For HgO (C2/c), we want the pressure at which its lattice parameter c equals 6.363 Å within 0.010 Å. Runs with rVV10 in VASP 6.6.1 settle this. Calculations were possible only at 0, 1.5, 3, 4.5 and 6 GPa.

The search begins at 1.5 GPa, with a result of 6.560 Å.

The value so far is too high. Since pressure usually shortens the lattice parameters, the next setting should lie on the side that corrects this, so we try 4.5 GPa, which gives 6.418 Å.

Drawing a straight line through the last two results, we expect the target at about 5.7 GPa. The nearest setting we can use is 6 GPa. It gives 6.360 Å.

Since the result now agrees with the target within the tolerance, no further runs are needed.